At what biaxial strain in the (0001) plane does the volume per atom of LaYAl2O6 (R32) reach 10.25 Å³ within 0.04 Å³? Runs with PBEsol in ABINIT settle this. Calculations are available only at -2.4, -1.2, 0, +1.2 and +2.4 %, so the answer must be chosen from these settings.

The first run, at 0 %, gives 10.43 Å³. The value so far is too high. Since stretching a crystal usually gives it more volume, the next run uses -1.2 %, which gives 10.24 Å³. With this result inside the tolerance, the search stops. By interpolation, a value of precisely 10.25 Å³ is expected near -1.14 %.